We want to find the share of Sb replaced by Bi at which SbSBr (Pnma) has a mean nearest-neighbour distance of 2.6540 Å, within 0.0060 Å. The runs are done with PBE+D3(BJ) in VASP 6.6.1. Keep in mind that calculations are available only at 0, 25, 50, 75 and 100 %, so the answer has to be one of these settings.

Starting at 100 %, we find 2.7690 Å.

Result of the first run, at an extreme setting: too high. Settings on one side are therefore excluded, and 50 % is run next. It gives 2.7177 Å.

The last step went the right way but not far enough, so we go further, to 25 %. This gives 2.6858 Å.

From the last two runs, a linear estimate gives roughly 0 %. The closest available choice is 0 %, where we find 2.6559 Å.

This meets the target of 2.6540 Å within the tolerance, so no further runs are needed.

The table below lists all runs described above, in the order in which they were made.

| share replaced (%) | mean nearest-neighbour distance (Å) |
|---|---|
| 100 | 2.7690 |
| 50 | 2.7177 |
| 25 | 2.6858 |
| 0 | 2.6559 |